The question is which of 10 crystals of two elements has a density of states near the Fermi level of 0.15 states/eV per atom within 0.03 states/eV per atom. To answer it, we calculate the density of states near the Fermi level with HSE03 in the unnamed code, taking the candidates one by one. The geometries entering these calculations come from a prior relaxation with r2SCAN. We already know the mean atomic mass of all the candidates, and it is given in the following table.

```
candidate	mean atomic mass (u)
Zn5Au (P-62m)	87.3
TaW (Fd-3m)	182.4
VO2 (P4_2/mnm)	27.6
TiW (Fd-3m)	115.9
HfB2 (P6/mmm)	66.7
Si5C3 (P3m1)	22.1
CuAu3 (Cmmm)	163.6
Pd4Mo (R-3m)	104.3
VW (Fd-3m)	117.4
ZnAu3 (Cmmm)	164.1
```

Among crystals of two elements, a higher mean atomic mass has mostly gone together with a higher density of states near the Fermi level in earlier results. We use this trend to decide which candidate to try next. The search opens with VO2, whose calculated density of states near the Fermi level is 0.04 states/eV per atom. As the last result is too low, we pick HfB2, whose mean atomic mass of 66.7 u is higher, and find 0.09 states/eV per atom. If we draw a straight line through the last two results, the target falls at a mean atomic mass of roughly 113.6 u. The closest remaining candidate is TiW, at 115.9 u, which yields 1.16 states/eV per atom. A straight line through the last two results puts the target at a mean atomic mass of about 69.5 u. Of the crystals left, Zn5Au comes nearest, with 87.3 u, and it gives 0.14 states/eV per atom. That falls within the tolerance, so the search ends here with this crystal after four runs.